The aim is to identify, among 12 films that contain sulfur, one with an ionisation energy of 3.544 eV (within 0.090 eV), calculating candidates one after another with LDA in GPAW. From earlier calculations, the mean nearest-neighbour distance is already known for every candidate. These values are collected below.

```
candidate        crystal structure                    film  mean nearest-neighbour distance (Å)
SrPb2S3(001)                     –  9 Å, Pb at the surface                                2.843
ZnS(10-10)                wurtzite                  16.2 Å                                2.256
Zn3SeS2(010)                    Cc                   5.7 Å                                2.260
SrS(001)                 rock salt                  14.8 Å                                2.931
Bi3SbTe4S2(010)                 Cm                   8.5 Å                                2.707
Na2S(110)             antifluorite                  11.3 Å                                2.719
Fe3Se2S4(001)                    –  8 Å, Se at the surface                                2.151
BaS(110)                 rock salt                  17.8 Å                                3.060
Zn2SeS(11-20)                 P3m1                   3.8 Å                                2.256
SnS2(110)                    I-42d                   9.5 Å                                2.341
Fe3Te2S4(001)                    –  8 Å, Te at the surface                                2.184
K2S(111)              antifluorite                  16.6 Å                                3.106
```

For films that contain sulfur, earlier results indicate that the ionisation energy is mostly lower where the mean nearest-neighbour distance is larger. This relation was used to choose candidates. The search opens with SrS(001), whose ionisation energy comes out at 4.747 eV. As the value is above the target, K2S(111) is chosen next for its larger mean nearest-neighbour distance of 3.106 Å, and it gives 3.502 eV. The search thus ends with this crystal, which meets the target within the tolerance.